## Screening crystals that contain zinc by mean nearest-neighbour distance

The question: which of 13 crystals that contain zinc has a mean nearest-neighbour distance of 1.971 Å, within 0.030 Å? The mean nearest-neighbour distance is calculated with PBE in SIESTA, one candidate at a time. We already know the mean atomic mass of every candidate. It is listed below:

```
candidate,structure,mean atomic mass (u)
Zn4Ag2AuPt,Pmmm,109
HfZnO3,R3c,58
La2TiZnO6,R-3,49
Zn3Au,Fm-3m,98
ZrZn2GeO6,R3,39
ZnO,P4_2/mmc,41
MgZn5Pb2Te8,P3m1,112
MgZnCu2O4,P3m1,35
Mg2ZnAg3,R-3m,73
Zn3HgS4,P3m1,66
ZnInH3,cubic perovskite,37
CaLa4ZnSe8,I-4,92
MgZn2Ag,Heusler,66
```

Earlier results on crystals that contain zinc help here. Where the mean atomic mass is higher, the mean nearest-neighbour distance is mostly larger. The next candidate is chosen on this basis.

The search begins with MgZn5Pb2Te8, which gives 2.775 Å.

Above the target, so we move to a lower mean atomic mass. La2TiZnO6 (49 u) yields 2.070 Å.

Too high. The next choice is ZnO, whose mean atomic mass is lower, at 41 u. Its result is 2.021 Å.

We are above the target. We pick a crystal with a lower mean atomic mass. That is ZnInH3, with 37 u, and it gives 2.105 Å.

The result for ZnInH3 moved away from the target, against the rule of thumb. So the mean atomic mass is not all that counts. The search continues. We are above the target. We pick a crystal with a lower mean atomic mass. That is MgZnCu2O4, with 35 u, and it gives 1.978 Å.

This is the crystal we were looking for. Its result matches the target, 1.971 Å.